The task is to find which of 9 crystals that contain selenium has a minimum direct gap of 0.57 eV, within 0.07 eV. The minimum direct gap is calculated for one candidate at a time, with SCAN in VASP 6.6.1. All structures had been relaxed with PBE before the properties were calculated with a different method.

The table below gives the mean atomic mass of each candidate, which is already known.

| candidate | structure | mean atomic mass (u) |
|---|---|---|
| AlAgSe2 | I-42d | 73.2 |
| BeCd2Se2S | Imm2 | 70.6 |
| HgSe | P3_221 | 139.8 |
| Pb4SeS3 | R-3m | 125.5 |
| Rb2SeBr6 | Fm-3m | 81.0 |
| Pb4Te2SeS | Pmm2 | 149.4 |
| ZnPb3Se4 | R-3m | 125.4 |
| K2SeBr6 | Fm-3m | 70.7 |
| NaLiSe | half-Heusler | 36.3 |

Among crystals that contain selenium, a higher mean atomic mass has mostly gone together with a smaller minimum direct gap in earlier results. This trend, which we apply only within crystals that contain selenium, guides our choice. The search starts with BeCd2Se2S, for which the result is 1.49 eV. The result is too high, so we pick ZnPb3Se4, which has a higher mean atomic mass of 125.4 u. Its calculation gives 0.52 eV. This crystal satisfies the target of 0.57 eV, which ends the search.